Exercise: setting the mean nearest-neighbour distance of BP (zinc blende) by changing the share of B replaced by Al

Here the task is to tune the share of B replaced by Al until the mean nearest-neighbour distance of BP (zinc blende) is 2.36 Å, within 0.02 Å. The runs are done with r2SCAN in VASP. Keep in mind that runs exist for 0, 25, 50, 75 and 100 % only.

We start at 75 % and get 2.17 Å. Too low so far. Since one run says nothing about the direction, we add a run at 100 %. It gives 2.37 Å. The result is within the tolerance, and the search is finished after two runs. By interpolation, the setting for exactly 2.36 Å is about 98.7 %.